Calculations with PBE+D3(BJ) in VASP 6.6.1, made for one candidate at a time, are used to identify which of 15 crystals of two elements has a product of resistivity and mean free path of 9.655 ×10⁻¹⁶ Ω m², within 0.400 ×10⁻¹⁶ Ω m².

Values of the volume per atom, taken from earlier calculations, are shown for every candidate in the table.

```
candidate             volume per atom (Å³)
NbSe2 (R3m)                         20.951
TaO2 (R-3m)                         12.433
ScCl (R-3m)                         22.779
TaS2 (CdI2 type)                    18.539
LiIn (CsCl type)                    18.304
LuAu (CsCl type)                    21.285
LiAg (CsCl type)                    14.608
AlCu (P4/mmm)                       12.870
LuAg (CsCl type)                    21.777
NbTe2 (P6_3/mmc)                    24.893
FeS (P4/nmm)                        15.434
PtTe2 (CdI2 type)                   24.080
VSe2 (R-3m)                         19.213
CdAg (CsCl type)                    18.421
Al2Au (antifluorite)                17.911
```

Previous results show a trend within crystals of two elements: a larger volume per atom mostly goes with a larger product of resistivity and mean free path. The search uses this to choose.

For the first candidate, LuAu, the product of resistivity and mean free path comes out as 11.463 ×10⁻¹⁶ Ω m². Since the result exceeds the target, the next candidate is VSe2, with a smaller volume per atom of 19.213 Å³. Its result is 16.810 ×10⁻¹⁶ Ω m². Contrary to the rule of thumb, VSe2 gives a value further from the target, which shows that the volume per atom is not the only factor. Further candidates are calculated. Because the last result is too high, TaO2 is chosen next for its smaller volume per atom, 12.433 Å³. It yields 9.594 ×10⁻¹⁶ Ω m². In total three runs were needed to find the crystal that was looked for.